The question: at which biaxial strain in the (100) plane does the volume per atom of Si2SnO6 (C2/c) reach 12.41 Å³, within 0.02 Å³? Calculations with PBEsol in VASP 6.6.1 answer it. Runs are available only at -1, -0.5, 0, +0.5 and +1 %.

First run: at 0 %, the result is 12.25 Å³.

So far the value is too low. We know that stretching a crystal usually gives it more volume. The search therefore moves to +1 %. The result is 12.41 Å³. This falls within the tolerance. No further runs are needed.